We want to find the share of Sn replaced by Ge at which Si3Sn3N8 (Pm) has a volume per atom of 12.610 Å³, with a tolerance of 0.090 Å³. To do this, we run PBEsol calculations in GPAW at several settings. Only a fixed set of settings is available for the runs, namely 0, 33.3, 66.7 and 100 %.

We begin at 100 % and obtain 11.529 Å³.
We started at the edge of the range of settings. That result was too low, which left only the settings on one side as candidates. Of these, 33.3 % came next, with a result of 12.635 Å³.
That is close enough to the target of 12.610 Å³, and no further runs were needed. In total the search took two runs.